# On the biaxial strain in the (0001) plane required for a specified phonon-limited hole mobility at 300 K in the strained plane in AlInP2 (P3m1)

At which biaxial strain in the (0001) plane does the phonon-limited hole mobility at 300 K in the strained plane of AlInP2 (P3m1) come to 206.7 cm²/(V s), within a tolerance of 3.0 cm²/(V s)? Calculations with PBEsol, carried out in Quantum ESPRESSO, are used to answer this. The mobility also draws on other calculations: HSE06 bands from VASP, and GGA electron–phonon couplings from Quantum ESPRESSO. Runs were possible at -4.5, -3, -1.5 and 0 % only, and the discussion below is confined to these settings.

At -4.5 %, the initial calculation yields a value of 234.7 cm²/(V s). With the initial run placed at the end of the range and its result lying above the target, every remaining candidate setting lies on a single side. Of these, -1.5 % is taken next, and it gives 206.2 cm²/(V s). This lies within the tolerance, and the search therefore ends after two runs.